In this example we search 9 crystals that contain aluminium for one with a formation energy of −0.43 eV/atom, within 0.05 eV/atom. Each candidate's formation energy is calculated in turn with LDA in SIESTA 5.4.2.

The following table gives the mean atomic mass of each candidate. These values are already known.

| candidate | mean atomic mass (u) |
|---|---|
| YAl2GaN4 (C2/m) | 34 |
| Al3Ga3Sb4As2 (C222) | 77 |
| GaAlAs2 (Cm) | 62 |
| GaAlSb2 (P3m1) | 85 |
| Al2Ga2InAs5 (Cm) | 68 |
| Sc2AlN3 (I4/mmm) | 26 |
| AlGa2SbAs2 (P3m1) | 73 |
| Al4GaP5 (Imm2) | 33 |
| Al2Au2C3 (R3m) | 69 |

In earlier results for crystals that contain aluminium, the mean atomic mass and the formation energy mostly rise together, with a higher mean atomic mass going with a higher formation energy. This tells us which candidate to pick. We begin with AlGa2SbAs2, which gives a formation energy of −0.25 eV/atom. We are above the target, so we go to Al2Ga2InAs5, whose mean atomic mass is lower at 68 u. This gives −0.37 eV/atom. Since the value is too high, we look for a lower mean atomic mass. YAl2GaN4 has 34 u, and its result is −1.48 eV/atom. That falls short of the target, so we choose a candidate with a higher mean atomic mass, namely GaAlAs2 at 62 u. The calculation gives −0.40 eV/atom. That falls within the tolerance, so the search among the crystals is complete.